The task is to find, among 8 crystals that contain tantalum, one with a formation energy of -3.161 eV/atom, within 0.090 eV/atom. Candidates are calculated one after another with PBEsol in VASP 6.6.1.

The table below gives the mean nearest-neighbour distance for each candidate, taken from earlier calculations.

| candidate | mean nearest-neighbour distance (Å) |
|---|---|
| TaWMo10 (I4/mmm) | 2.72 |
| Ca2Ta2O7 (Fd-3m) | 2.05 |
| YTaSi2 (Pmc2_1) | 2.57 |
| Ta2MnFe (P4/mmm) | 2.62 |
| Zr2TaNbN4 (P-6m2) | 2.21 |
| HfTaGeO6 (Imm2) | 2.10 |
| Ta3NbSe10 (Pm) | 2.47 |
| TaNbAs2 (Pc) | 2.60 |

We can use a trend from earlier results for crystals that contain tantalum: those with a larger mean nearest-neighbour distance mostly show a higher formation energy.

Starting with HfTaGeO6, we obtain -2.544 eV/atom.

This is too high, so we move to a crystal with a smaller mean nearest-neighbour distance: Ca2Ta2O7, with 2.05 Å. It gives -3.130 eV/atom.

The result is within the tolerance, so this is the crystal we were looking for.